**Thickness of a film with (010) faces and the minimum direct gap of MgCd2Te2Se (Cm)**

For MgCd2Te2Se (Cm), the thickness of a film with (010) faces is varied until the minimum direct gap lies within 0.020 eV of 1.833 eV. The minimum direct gap at each setting is calculated with PBEsol in VASP 6.6.1. Runs are available only at 4.5, 6.7, 9 and 11.2 Å.

The search starts at 4.5 Å, where the value is 2.274 eV. With the first run at an end of the range and its result too high, the remaining candidates lie on one side. 6.7 Å is run next and gives 1.830 eV. The value falls inside the tolerance, and the search ends here.